In this example we search among 9 crystals of space group P-4m2. The goal is a mean nearest-neighbour distance of 2.48 Å, within 0.03 Å. We run PW91 calculations in SIESTA, one candidate after another. The mean atomic mass does not need to be calculated. The table below gives it for every candidate.

| candidate | mean atomic mass (u) |
|---|---|
| In2AsP | 83.9 |
| B2AsN | 27.6 |
| KYCdN2 | 53.7 |
| B2PN | 16.7 |
| MgZnO2 | 30.4 |
| HfTiO4 | 48.4 |
| YGaN2 | 46.7 |
| B2SbN | 39.3 |
| ZrTiSi2O8 | 26.9 |

Earlier work on crystals of space group P-4m2 gives us a hint. If the mean atomic mass is higher, the mean nearest-neighbour distance is mostly larger as well. We follow this hint when choosing.

First we calculate In2AsP. The result is 2.63 Å.

The result is above what we want. We turn to KYCdN2, which has a lower mean atomic mass of 53.7 u. Its calculation gives 2.48 Å.

This crystal is the one we wanted. The search ends after two runs.